# Which of the crystals that contain nickel has the wanted mean nearest-neighbour distance

I want to find, among 10 crystals that contain nickel, one with a mean nearest-neighbour distance of 2.358 Å within 0.020 Å. Each candidate is calculated separately with SevenNet-l3i5 in SevenNet 0.13.0. The table lists the mean atomic mass, which I already have for all candidates.

| candidate | mean atomic mass (u) |
|---|---|
| In8CdNi (C222) | 109.0 |
| Co4NiSi10 (I4/mmm) | 38.4 |
| Zr6In2Ni (P-62m) | 92.9 |
| CoNi2Pt3 (C2/m) | 126.9 |
| NiSi (P2_13) | 43.4 |
| NiB (CsCl type) | 34.8 |
| Ni2RuSi6 (I4/mmm) | 43.0 |
| CoNi2IrSi4 (Pm) | 60.1 |
| InNiCu (P3m1) | 79.0 |
| CoNi3Si8 (Cmmm) | 38.3 |

Among crystals that contain nickel, a higher mean atomic mass has mostly gone with a larger mean nearest-neighbour distance in earlier results, and this guides my choice.

First I calculate Co4NiSi10: 2.308 Å.

The value is too low, so the next candidate is NiSi, with a higher mean atomic mass of 43.4 u. It yields 2.389 Å.

To bring the value down I need a lower mean atomic mass, so I calculate Ni2RuSi6 (43.0 u) and find 2.358 Å.

This crystal meets the requirement, and the search ends.